We want to find the biaxial strain in the (001) plane at which Si4GeSnN8 (Pm) has a volume per atom of 11.936 Å³, to within 0.010 Å³, using GFN1-xTB in tblite. Only the settings -0.5, 0, +0.5 and +1 % are available for runs, so the search is limited to these.

The search begins at 0 %, where the value is 11.864 Å³.
Our current value is too low. Physics points the way here: stretching a crystal usually gives it more volume. Following that, we moved to +1 % and obtained 12.020 Å³.
A linear estimate based on the last two runs suggests about +0.46 %, so the next run is at +0.5 %, which comes out at 11.942 Å³.
The result is within the tolerance, which completes the search after three runs.